### Search among crystals that contain antimony for a wanted mean nearest-neighbour distance

Aim: among 11 crystals that contain antimony, find one with a mean nearest-neighbour distance of 1.8289 Å, within 0.0300 Å. Candidates are calculated one by one with rev-vdW-DF2 in VASP 6.6.1. Each candidate's mean atomic mass is already available:

```
candidate,structure,mean atomic mass (u)
GeBiSbS4,Cm,75.94
SbSeI,Pnma,109.21
GaSbTeSe2,P3m1,95.41
In2Sb2SeS,Pm,97.37
Na2La2SbCl5,I4/mmm,62.28
SiSbBr,P3m1,76.58
BSbN2,P-3m1,40.15
Ge2BiSbO5,P3m1,61.78
SnPb2Sb2Te6,R3m,140.20
AlB5Sb6,Pm,67.63
ScSb3Te2Se4,Cm,98.13
```

The choice of candidate relies on earlier results for crystals that contain antimony, in which a higher mean atomic mass mostly came with a larger mean nearest-neighbour distance.

Run 1: Ge2BiSbO5. Result 2.1467 Å. A lower mean atomic mass should lower the result. Candidate BSbN2 (40.15 u) gives 1.8434 Å. The target was 1.8289 Å, and this crystal meets it. Search stopped after two runs.